In this example we ask at which pressure the band gap of Se2C (Pa-3) reaches 2.776 eV, within 0.020 eV. We answer the question with calculations using HSE06 in VASP. Before these calculations were made, the structures were relaxed with r2SCAN+rVV10. Only the settings 0, 0.5, 1, 1.5 and 2 GPa are available for the calculations.

Our starting point is 0 GPa, which gives 3.188 eV. Since the first run sat at the edge of the available settings and its value was too high, the remaining settings all lie on one side. Of these, 1 GPa is tried next and gives 2.954 eV.

The last step went in the right direction but not far enough, so we go further, to 2 GPa. This gives 2.784 eV. With this result the target is met within the tolerance. In total the search required three runs.

The following table summarizes the runs discussed so far, arranged in the sequence in which they were performed.

| pressure (GPa) | band gap (eV) |
|---|---|
| 0 | 3.188 |
| 1 | 2.954 |
| 2 | 2.784 |